### Which biaxial strain in the (10-10) plane gives LuOs3B2 (P6/mmm) the wanted volume per atom

The target was a volume per atom of 13.266 Å³ for LuOs3B2 (P6/mmm), within 0.020 Å³, reached by varying the biaxial strain in the (10-10) plane. The calculations used r2SCAN in VASP 6.6.1. Runs were possible only at -1.6, -0.8, 0, +0.8 and +1.6 %.

The search started at 0 %, which gave 13.167 Å³. It is known that stretching a crystal usually gives it more volume. Because the current value was too low, +1.6 % was chosen next. It gave 13.392 Å³. A linear estimate from the last two runs put the target near +0.70 %. The run at +0.8 %, the closest setting available, gave 13.279 Å³. The search stopped at +0.8 %, where the result of 13.279 Å³ met the target.